Aim of this series: the pressure giving GePBr (P6_3mc) a lattice parameter a of 3.586 Å within 0.002 Å, found from runs with r2SCAN+D3(BJ) in GPAW 26.7.0. Settings available for the runs: 0, 1, 2 and 3 GPa. Nothing in between could be run.

Run 1 was made at 0 GPa and gave 3.617 Å.

So far the result was too high. It is known that pressure usually shortens the lattice parameters. On that basis 2 GPa was chosen next. It gave 3.587 Å. That met the target within the tolerance. The search was closed after two runs.